For CrSi2 (P6_422), we search for the biaxial strain in the (0001) plane that yields a minimum direct gap of 0.59 eV within 0.01 eV, running PBE calculations in GPAW. Only the settings -2.25, -1.5, -0.75 and 0 % enter the calculations, so the answer must come from among them.

At 0 %, the first calculation yields 0.51 eV. Because the opening run already sits at the end of the range and falls short of the target, the search can only continue in one direction. The next run uses -0.75 % and yields 0.55 eV. A linear estimate places the target at about -1.50 %. Taking the nearest available setting, -1.5 %, we obtain 0.59 eV. This meets the target of 0.59 eV within the tolerance, so no further runs are needed.